**A target formation energy among crystals that contain tin**

A formation energy of -0.676 eV/atom, within 0.030 eV/atom, is sought among 11 crystals that contain tin. Candidates are calculated one after another with r2SCAN+D3(BJ) in GPAW.

The mean atomic mass of each candidate is already known. It is listed below.

| candidate | structure | mean atomic mass (u) |
|---|---|---|
| GeSn3Se8 | P-3m1 | 88 |
| SnO2 | CdI2 type | 50 |
| W2Sn2SeS7 | Pm | 76 |
| VSnSe2S2 | Pm | 65 |
| HfSnSe3S | Pm | 94 |
| ZnSnTeSe | P-6m2 | 98 |
| GeSnS4 | P3m1 | 53 |
| HfSn3Se8 | P-3m1 | 97 |
| SnPbS4 | P3m1 | 76 |
| Sn2TeSe3 | P3m1 | 100 |
| TaMoSn2S8 | Pmm2 | 64 |

In crystals that contain tin, the mean atomic mass and the formation energy mostly rise together, as earlier results show. Those with a higher mean atomic mass thus tend to have a higher formation energy. This guided the search.

The first candidate is SnO2. Its formation energy is -1.702 eV/atom. This falls short of the target. HfSnSe3S is chosen next, since its mean atomic mass of 94 u is higher. The result is -1.018 eV/atom. The value is too low. The search moves to a higher mean atomic mass. ZnSnTeSe, with 98 u, gives -0.235 eV/atom. By a linear estimate, the target lies at a mean atomic mass of about 96 u. The nearest candidate left is HfSn3Se8 (97 u). It gives -0.680 eV/atom. This crystal is therefore the one sought.